Calculations with PBE, run in VASP, were used to find the share of As replaced by Sb that brings the lattice parameter a of Al2AsP (Pm) to 6.89 Å, allowing a deviation of 0.02 Å. For this question the available runs cover 0, 33.3, 66.7 and 100 % only.

The first run, at 33.3 %, gives 6.98 Å.

The value is too high so far, and with a single data point the direction is not yet known. The second run, at 66.7 %, comes out at 7.08 Å.

Taking a straight line through the previous two runs, the target falls at about 3 %, and the closest setting that can be used, 0 %, produces 6.88 Å.

This result lies within the tolerance, and the search ends.